## Picking a crystal by its maximum zone-centre phonon frequency without LO shift from among crystals that contain platinum

Which of 14 crystals that contain platinum has a maximum zone-centre phonon frequency without LO shift of 324.7 cm⁻¹, within 9.0 cm⁻¹? I calculated the maximum zone-centre phonon frequency without LO shift with PBEsol in GPAW, one candidate at a time.

Each candidate's mean atomic mass was available before the search:

\begin{tabular}{lrr}
\hline
candidate & structure & mean atomic mass (u) \\
\hline
HfPtSi & half-Heusler & 134 \\
K2PtBr4 & P4/mmm & 85 \\
Al2CuPt & P4/mmm & 78 \\
BaCdPt & P-6m2 & 148 \\
Ba2AuPtAs2 & P-6m2 & 136 \\
TaPt & CsCl type & 188 \\
LiCdPtSn & F-43m & 108 \\
Y2PdPtBi2 & R3m & 150 \\
TiCuPt & half-Heusler & 102 \\
Al2PtMo & P4/mmm & 86 \\
BePt2Ge & Heusler & 118 \\
Fe3Pt & Cu3Au type & 91 \\
Li3Pt & Fm-3m & 54 \\
LuPtSb & half-Heusler & 164 \\
\hline
\end{tabular}

Earlier results for crystals that contain platinum show that those with a higher mean atomic mass mostly have a lower maximum zone-centre phonon frequency without LO shift, and I used this to guide my choice. First up is HfPtSi, with a maximum zone-centre phonon frequency without LO shift of 263.7 cm⁻¹. Falling short of the target, I turned to a crystal with a lower mean atomic mass, LiCdPtSn at 108 u. It gives 309.9 cm⁻¹. Fitting a straight line to the last two results suggests a mean atomic mass of about 100 u. The nearest remaining candidate, TiCuPt with 102 u, gives 239.1 cm⁻¹. With TiCuPt, the value went the wrong way despite the rule of thumb. Clearly the mean atomic mass is not the whole story, and the search continues. Since the value is too low, I chose Al2CuPt, with a mean atomic mass of 78 u, which is lower. The result is 323.6 cm⁻¹. With this, the search is over: this crystal is the one I was after.